## Searching films that contain tungsten for a given density of states near the Fermi level

The question is which of 12 films that contain tungsten has a density of states near the Fermi level of 1.22 states/eV per atom, within 0.03 states/eV per atom. The density of states near the Fermi level is calculated with PBEsol in Quantum ESPRESSO, for one candidate at a time. The following table collects known values. It lists the mean nearest-neighbour distance of each candidate, as found in earlier calculations.

| candidate | crystal structure | film | mean nearest-neighbour distance (Å) |
|---|---|---|---|
| WMo6(11-20) | R-3 | 11.7 Å | 2.61 |
| ReW2(001) | Fmmm | 19.9 Å | 2.67 |
| Hf2W2N5(010) | C2/m | 8.5 Å | 2.06 |
| W2MoN3(11-20) | P-6m2 | 8.5 Å | 2.10 |
| AuW(110) | CsCl type | 9.0 Å | 2.73 |
| TaNbW2(010) | – | 9 Å, Nb at the surface | 2.72 |
| W3MoSi8(010) | Immm | 3.9 Å | 2.49 |
| WP(100) | Pnma | 11.4 Å | 2.44 |
| W5Mo2(110) | C2/m | 12.9 Å | 2.64 |
| ZrWC2(11-20) | P-6m2 | 7.6 Å | 2.11 |
| TiCu2AgW(110) | I4mm | 3.8 Å | 2.53 |
| TaWMo(010) | Fmm2 | 4.5 Å | 2.60 |

Among films that contain tungsten, the mean nearest-neighbour distance and the density of states near the Fermi level mostly rise together. So a larger mean nearest-neighbour distance points to a higher density of states near the Fermi level. This guides the next choice. The search starts with TiCu2AgW(110). It gives 1.17 states/eV per atom. The result is too low. The next candidate is TaWMo(010), with a larger mean nearest-neighbour distance of 2.60 Å. It gives 1.12 states/eV per atom. The result for TaWMo(010) moved away from the target. This goes against the rule of thumb. So the mean nearest-neighbour distance is not all that counts. The search goes on. Result too low. Moved to a larger mean nearest-neighbour distance with ReW2(001) (2.67 Å): 0.85 states/eV per atom. Against the rule of thumb, ReW2(001) moved the result away from the target. So the mean nearest-neighbour distance is only a rough guide. The search goes on. Result too low. Moved to a larger mean nearest-neighbour distance with AuW(110) (2.73 Å): 1.23 states/eV per atom. So this crystal meets the target of 1.22 states/eV per atom. The search stops.